For Sc2AlN3 (I4/mmm), the aim is to find the strain along [001] under uniaxial stress at which the band gap becomes 0.25 eV, within 0.01 eV. This was done with PBEsol, using FLEUR. I should say that runs are possible at 0, +1.5, +3 and +4.5 % and at nothing in between.

At +1.5 %, the first calculation gave 0.19 eV. That is too low, and from one run alone it isn't clear which way to go, so the second run was at 0 %. It gave 0.16 eV. The linear estimate from the two latest runs is about +4.5 %. At +4.5 %, the nearest setting available, the result was 0.25 eV. That meets the target within the tolerance, so there was no need to go further. In all, the search used three runs.